The task for Al2CuRh (P4mm) is to find the biaxial strain in the (001) plane that brings its strain normal to the plane to 1.60 %, within 0.10 %, using BLYP calculations in VASP. We can run at -2, -1, +1 and +2 %, with nothing in between.

Run 1, at +1 %, comes out at -0.69 %.

Result too low at this point. It is known that a crystal that is stretched in a plane usually gets thinner across it. Following that, -2 % was tried and gave 1.61 %.

This meets the tolerance. Search finished.

An exact 1.60 % would lie at roughly -1.99 %, by interpolation between the runs.